Finding the biaxial strain in the (110) plane at which Cu (fcc) reaches a target Fermi velocity

The aim of this numerical experiment is to find the biaxial strain in the (110) plane at which the Fermi velocity of Cu (fcc) reaches 10.869 ×10⁵ m/s, within 0.009 ×10⁵ m/s, using WC calculations in GPAW. As a preliminary step, the crystal structures had been relaxed with PBE, and these structures were then used unchanged. Runs are available at -3, -1.5, 0, +1.5 and +3 % and at no other setting.

Starting at -3 %, we obtain 10.951 ×10⁵ m/s. With the first run placed at the outermost setting and its result above the target, every remaining candidate lies on one side. The next step is 0 %, and it gives 10.865 ×10⁵ m/s. That is close enough to the target, so the search stops at this point, having taken two runs. An interpolation between the calculated points indicates that the value would equal 10.869 ×10⁵ m/s at roughly -0.14 %.